We want the pressure at which ZrB2 (P6/mmm) has a volume per atom of 9.973 Å³, with a tolerance of 0.020 Å³. Each run is a PBEsol calculation in the unnamed plane-wave code. Runs can be done at 0, 2.5, 5 and 10 GPa, and at no other setting.

The first setting tried is 0 GPa, which gives 10.075 Å³. At this point the result is too high. It is known that pressure lowers the volume per atom. Applying this, the next setting is 5 GPa, and the run gives 9.883 Å³.

A straight line through the last two runs reaches the target at about 2.7 GPa. The nearest available setting is 2.5 GPa, and it gives 9.977 Å³. No further runs are needed, because this value is within the tolerance. In total, the search took three runs.

The following table summarizes every run above, listed in the sequence in which it was done.

```
pressure (GPa)  volume per atom (Å³)
0                             10.075
5                              9.883
2.5                            9.977
```